Searching crystals that contain magnesium for a target band gap

In this example we had 11 crystals that contain magnesium and wanted to find one with a band gap of 2.3 eV, within 0.1 eV. We calculated the band gap with PBEsol in SIESTA 5.4.2, one candidate at a time. As a first step, done beforehand, the crystal structures had been relaxed with r2SCAN. The table below lists the mean atomic mass of each candidate, which was already known before the search.

```
candidate,structure,mean atomic mass (u)
LuMgCuAs2,P3m1,82.53
Li3MgCd4,P-4m2,61.85
MgZn4O5,I-4m2,36.58
K3Mg2CdF9,P-3m1,29.95
YMgAu,P-62m,103.39
MgAlAg2,Heusler,66.76
Y3Mg3CuAg2,Amm2,68.77
La2MgTiO6,P4/mmm,44.60
Lu2MgTiO6,P4/mmm,51.81
Mg4Zn3O7,C2/m,28.95
MgZn4O5,I4/mmm,36.58
```

Our choice was guided by earlier results for crystals that contain magnesium. In those, a higher mean atomic mass had mostly come with a smaller band gap.

The search started with MgZn4O5 (I4/mmm). The calculation gave 1.4 eV. We were below the target. Following the rule of thumb, we tried Mg4Zn3O7, whose mean atomic mass of 28.95 u is lower. The result was 2.3 eV. Its result fell within the tolerance of the target, and we ended the search after two runs.